Finding the right pressure for a chosen density in FeCo2NiB4 (Pm)

At which pressure does the density of FeCo2NiB4 (Pm) reach 7.423 g/cm³, give or take 0.020 g/cm³? Calculations with PBE in VASP 6.6.1 can answer that. The choice is limited to the settings that can actually be calculated, namely 0, 4, 8 and 16 GPa.

The first run, at 0 GPa, gives 7.307 g/cm³. The value so far is too low. Since pressure raises the density, the next setting to try is 4 GPa, which gives 7.414 g/cm³. With this result inside the tolerance, the search is complete after two runs.